The elastic constant C11 of crystals of three elements and the selection of a candidate

Calculations with CHGNet 0.3.0 in the chgnet package are used, one candidate at a time, to find which of 8 crystals of three elements has an elastic constant C11 of 288.35 GPa to within 9.00 GPa. From earlier calculations, the mean nearest-neighbour distance is available for every candidate. These values appear in the table that follows.

| candidate | structure | mean nearest-neighbour distance (Å) |
|---|---|---|
| HfPbO3 | cubic perovskite | 2.2490 |
| ZnCd3Se4 | P-43m | 2.5689 |
| CaCuO2 | P4/mmm | 2.0811 |
| MgFe2O4 | spinel | 2.0140 |
| Bi2SO2 | I4/mmm | 2.5101 |
| LiZnAs | half-Heusler | 2.5884 |
| SrCdO2 | P4/mmm | 2.3312 |
| TaVO4 | I-4m2 | 2.0008 |

Within crystals of three elements, earlier results show that the elastic constant C11 is mostly lower where the mean nearest-neighbour distance is larger. This tendency guides the selection.

1. First, SrCdO2 is calculated, giving an elastic constant C11 of 195.40 GPa.
2. Next comes CaCuO2, chosen for its smaller mean nearest-neighbour distance of 2.0811 Å because the last result was too low, and it yields 246.62 GPa.
3. To bring the value up, the next candidate is TaVO4, whose mean nearest-neighbour distance is smaller at 2.0008 Å. The result is 297.10 GPa.

The tolerance is satisfied, which identifies this crystal as the one the search was looking for.